The question is which of 10 films with (11-20) faces reaches an ionisation energy of 5.8 eV, with a tolerance of 0.1 eV. PBE+D3(BJ) calculations in GPAW 26.7.0 test one candidate at a time. Geometries come from a prior relaxation with PBE.

The following values of band gap for the candidates come from earlier calculations.

| candidate | crystal structure | film | band gap (eV) |
|---|---|---|---|
| In3As2P(11-20) | P3m1 | 4.3 Å | 1.69 |
| GaAlP2(11-20) | P3m1 | 3.9 Å | 2.12 |
| Al2Ga2BiSb2P(11-20) | – | 9 Å, P at the surface | 0.61 |
| CaCd2As2(11-20) | P-3m1 | 8.9 Å | 0.39 |
| Al2PN(11-20) | P3m1 | 7.0 Å | 1.53 |
| Al3Sb2As(11-20) | P3m1 | 8.6 Å | 0.87 |
| AlGaAsN(11-20) | P3m1 | 5.4 Å | 0.48 |
| Be3Se2O(11-20) | – | 11 Å, O at the surface | 3.17 |
| Cd2AsCl(11-20) | P3m1 | 6.8 Å | 1.04 |
| Cd2Si2SbAs3(11-20) | – | 8 Å, Sb at the surface | 0.26 |

Within films with (11-20) faces, band gap and ionisation energy mostly rise together in earlier results, with a larger band gap giving a higher ionisation energy. This guides which candidate comes next.

Calculated first, AlGaAsN(11-20) gives an ionisation energy of 5.1 eV.

The value falls short, so the next candidate has a larger band gap: GaAlP2(11-20) (2.12 eV), giving 5.9 eV.

Its result matches the target of 5.8 eV within the tolerance, and the search stops after two runs.